For Hf2P (P-62m), the question is which biaxial strain in the (0001) plane gives a density of states near the Fermi level of 0.89 states/eV per atom, to within 0.02 states/eV per atom. It is answered with PW91 calculations in FLEUR. Before the calculations, the structures were relaxed using r2SCAN. No settings other than -1.5, 0, +1.5 and +3 % are available for calculation.

The search starts at 0 %, which gives 0.67 states/eV per atom.

This is too low, and one run does not show which way to move, so a second run is made at +3 %. It gives 0.90 states/eV per atom.

That meets the target of 0.89 states/eV per atom within the tolerance, and the search stops after two runs.